Crystals of four elements screened by band gap

Question: which of the 11 crystals of four elements has a band gap of 1.0 eV, within 0.1 eV? The band gap is calculated with r2SCAN in VASP 6.6.1, one candidate at a time. The geometries used here come from a relaxation with LDA. Known in advance, the mean atomic mass of every candidate:

| candidate | structure | mean atomic mass (u) |
|---|---|---|
| HfTiPb2O6 | P4/mmm | 73.68 |
| Ba2HfTiO6 | Amm2 | 59.70 |
| MgTiBi2O6 | R3 | 58.61 |
| Al2InBP4 | Pm | 37.94 |
| GaInSbAs | R3m | 95.31 |
| GaInCu2O4 | P2/m | 46.95 |
| HfTaNb2N4 | P2/m | 75.16 |
| CaMgSi2O6 | C2/c | 21.65 |
| MgCd3Pb2O8 | R-3m | 64.57 |
| HfTaV2S8 | P2/m | 59.82 |
| Zn2Cd2Te3Se | R3m | 102.17 |

Earlier results for crystals of four elements show that those with a higher mean atomic mass mostly have a smaller band gap. This guides the choice among the candidates. Starting with Zn2Cd2Te3Se, the band gap comes out as 0.8 eV. Below the target, so the choice moves to a lower mean atomic mass. GaInSbAs (95.31 u) gives 0.0 eV. Against the rule of thumb, GaInSbAs moved the result away from the target. Mean atomic mass alone does not decide, and the search goes on. Since the last result is too low, the next candidate has a lower mean atomic mass: HfTaNb2N4, at 75.16 u, giving 0.0 eV. Too low. Next candidate, lower in mean atomic mass: MgCd3Pb2O8 (64.57 u), with 0.0 eV. Since the last result is too low, the next candidate has a lower mean atomic mass: GaInCu2O4, at 46.95 u, giving 1.0 eV. This meets the target of 1.0 eV, so the search ends with this crystal.